# A target gap between filled and empty levels among zirconium-doped crystals

The task: find, among 10 zirconium-doped crystals, a crystal whose gap between filled and empty levels is 3.45 eV within 0.10 eV. We run PBEsol in Quantum ESPRESSO 7.5, one candidate at a time. Here is the change in volume per atom of each candidate, as found in earlier calculations.

```json
[
  {"candidate": "HfSiS", "crystal structure": "P4/nmm", "defect": "Zr-doped, −1% biaxial strain in the (001) plane, cell of 24 atoms", "change in volume (%)": 0.17},
  {"candidate": "BaTiO3", "crystal structure": "R3m", "defect": "Zr-doped, +1% biaxial strain in the (0001) plane, cell of 35 atoms", "change in volume (%)": 0.78},
  {"candidate": "GaN", "crystal structure": "wurtzite", "defect": "Zr-doped, cell of 36 atoms", "change in volume (%)": 2.96},
  {"candidate": "SnO2", "crystal structure": "P4_2/mnm", "defect": "Zr-doped, cell of 24 atoms", "change in volume (%)": 0.72},
  {"candidate": "RbYF4", "crystal structure": "R-3m", "defect": "Zr-doped, cell of 24 atoms", "change in volume (%)": -1.38},
  {"candidate": "HfTiO4", "crystal structure": "P2_1/m", "defect": "Zr-doped, cell of 24 atoms", "change in volume (%)": 3.49},
  {"candidate": "Ti2AlNi2Sb", "crystal structure": "R3m", "defect": "Zr-doped, cell of 24 atoms", "change in volume (%)": 1.58},
  {"candidate": "Y3Sc2InN6", "crystal structure": "P3m1", "defect": "Zr-doped, cell of 36 atoms", "change in volume (%)": 0.14},
  {"candidate": "Sc2GaN3", "crystal structure": "P-3m1", "defect": "Zr-doped, cell of 24 atoms", "change in volume (%)": 0.60},
  {"candidate": "Ba2HfTiO6", "crystal structure": "Fm-3m", "defect": "Zr-doped, cell of 40 atoms", "change in volume (%)": 0.21}
]
```

For zirconium-doped crystals, earlier results point to a pattern: when the change in volume per atom is larger, the gap between filled and empty levels is mostly larger as well. We choose candidates with that in mind.

The first calculation, for Zr-doped Ba2HfTiO6, gives a gap between filled and empty levels of 2.44 eV. That is too low, so the next pick has a larger change in volume per atom: Zr-doped Ti2AlNi2Sb, at 1.58 %. It gives 0.50 eV. The result for Zr-doped Ti2AlNi2Sb moved away from the target, against the rule of thumb, so change in volume per atom is not all that counts. We continue. Since that is too low, we choose Zr-doped HfTiO4, with a larger change in volume per atom of 3.49 %, and obtain 3.48 eV. The search stops with this crystal, since it is the one we were looking for.